Problem: find the biaxial strain in the (0001) plane for which the mean nearest-neighbour distance of PtRh5B6 (R32) is 2.087 Å, within 0.001 Å. Method: calculations with PBEsol, carried out in Quantum ESPRESSO 7.5. We are restricted to runs at -1, -0.5, 0, +0.5 and +1 %.

The search begins with a run at 0 %, which gives 2.082 Å. Too low so far. To learn which way the value moves, we make a second run at +1 %, which gives 2.074 Å.

The linear estimate from the last two runs is about -0.63 %. The closest setting we can use is -0.5 %, and there the result is 2.087 Å. This is within the tolerance of the target, so the search ends here.